We looked among 8 crystals of space group P-42m for one whose band gap came to 0.426 eV, within 0.090 eV, calculating one candidate after another with WC in Quantum ESPRESSO 7.5. Before these calculations, the crystal structures had been relaxed with PBEsol. For each candidate, the mean atomic mass was known beforehand:

| candidate | mean atomic mass (u) |
|---|---|
| Hg4TeSe2S | 140 |
| ScGaB2N4 | 24 |
| Cd4TeSe2S | 96 |
| ScAl2GaN4 | 28 |
| Zn4TeSe2S | 72 |
| LaScAl4Bi2O12 | 45 |
| ScGaIn2N4 | 50 |
| Y2ScGaN4 | 44 |

Earlier results for crystals of space group P-42m showed that those with a higher mean atomic mass mostly had a smaller band gap, and this guided the choice.

First came ScAl2GaN4, and its band gap turned out to be 2.909 eV. With the result too high, the next pick was Hg4TeSe2S, whose mean atomic mass was higher at 140 u. It gave 0.000 eV. The value was too low, pointing to a lower mean atomic mass. The next candidate, Cd4TeSe2S with 96 u, gave 0.382 eV. With that result, the search had found its crystal after three runs.